The question is which of the 13 crystals that contain aluminium reaches a band gap of 2.397 eV within 0.100 eV. Each candidate gets its own calculation with PBE in Quantum ESPRESSO 7.5.

Earlier calculations provide the formation energy of every candidate. The table shows them.

\begin{tabular}{lrr}
\hline
candidate & structure & formation energy (eV/atom) \\
\hline
Al8Ag2PtRu & C2 & -0.232 \\
AlIn2As2P & Cm & -0.327 \\
AlGa2N3 & Cm & -0.773 \\
SrZrAl2Ge2 & Imm2 & -0.331 \\
AlInN2O8 & C2 & -0.717 \\
NbAlN & P4/nmm & -0.579 \\
AlGa2Fe9 & I4/mmm & -0.120 \\
AlAgSeO & R3m & -1.061 \\
VAlSn2O8 & I-4 & -1.921 \\
LuYAl2O6 & Fm-3m & -3.138 \\
AlGa2In3AsP5 & P1 & -0.336 \\
ScZn2Al2InO8 & Pm & -2.353 \\
RbAlSiO4 & P6\_3 & -2.754 \\
\hline
\end{tabular}

For crystals that contain aluminium, earlier results link formation energy and band gap. A higher formation energy usually comes with a smaller band gap. The next candidate is chosen on this basis. First comes LuYAl2O6, with a band gap of 3.035 eV. Since this exceeds the target, the search moves to a higher formation energy. RbAlSiO4 has −2.754 eV/atom and gives 4.559 eV. This is a step away from the target, contrary to the rule of thumb. The formation energy of RbAlSiO4 did not predict it well. The search continues. With the value too high, the next choice is AlAgSeO, whose formation energy of −1.061 eV/atom is higher. The calculation gives 0.000 eV. By a straight line through the last two results, the target lies near a formation energy of −1.951 eV/atom. VAlSn2O8 comes closest among the rest (−1.921 eV/atom) and gives 1.487 eV. The linear estimate from the last two results is a formation energy of about −2.447 eV/atom. Among the remaining candidates, ScZn2Al2InO8 is nearest, with −2.353 eV/atom. The result is 2.372 eV. This crystal meets the target of 2.397 eV. The search stops here.